A worked example: thickness of a film with (10-10) faces and the density of states near the Fermi level of TiCuSn (P6_3mc)

Here we search for one setting. What thickness of a film with (10-10) faces brings the density of states near the Fermi level of TiCuSn (P6_3mc) to 1.64 states/eV per atom? We accept any result within 0.05 states/eV per atom. The runs use VASP with PBE. We can only run the calculation at a fixed set of settings. These are 3.8, 7.7, 11.5 and 15.3 Å.

First try: 15.3 Å. This gives 0.71 states/eV per atom. The first run sat at the edge of the available settings. Its result was too low, so every remaining candidate lies on one side. We try 7.7 Å and get 0.91 states/eV per atom. Right direction, too small a step. We continue to 3.8 Å. There the value is 1.64 states/eV per atom. That meets the tolerance. No further runs are needed.